## Locating a target minimum optical phonon frequency among crystals of space group P6_3/mmc

The task is to pick, from 11 crystals of space group P6_3/mmc, a crystal with a minimum optical phonon frequency of 36 cm⁻¹ within 4 cm⁻¹. We calculate the minimum optical phonon frequency with PBEsol in Quantum ESPRESSO, one candidate at a time.

The following table gives the known mean atomic mass for every candidate.

| candidate | mean atomic mass (u) |
|---|---|
| BaIn2P2 | 86 |
| TiO2 | 27 |
| YAlO3 | 33 |
| WMoN2 | 77 |
| Sn | 119 |
| BaNa2 | 61 |
| CaMoN2 | 41 |
| ScAuO2 | 68 |
| CaHCl | 26 |
| BaO | 77 |
| KHgAs | 105 |

In earlier results for crystals of space group P6_3/mmc, the mean atomic mass and the minimum optical phonon frequency mostly move in opposite directions, those with a higher mean atomic mass having a lower minimum optical phonon frequency. We follow this trend in choosing.

1. The first candidate is YAlO3, and its minimum optical phonon frequency comes out as 112 cm⁻¹.
2. Since the result is too high, we move to BaIn2P2, whose mean atomic mass of 86 u is higher. Its result is 32 cm⁻¹.

The result agrees with 36 cm⁻¹ within the tolerance, so this is the crystal that was sought.